**Determination of the biaxial strain in the (001) plane at which AgSnF6 (P-1) attains a specified density**

At what biaxial strain in the (001) plane does the density of AgSnF6 (P-1) reach 5.134 g/cm³, within 0.020 g/cm³? Calculations with LDA in VASP are used to answer this. Results can be obtained at -3, -1.5, 0, +1.5 and +3 % and at no other setting.

Starting at 0 %, one obtains 5.293 g/cm³.

Given that stretching a crystal usually lowers its density, a value that is too high points towards +3 %. The run at that setting gives 5.135 g/cm³.

This falls within the tolerance of the target, so the search ends.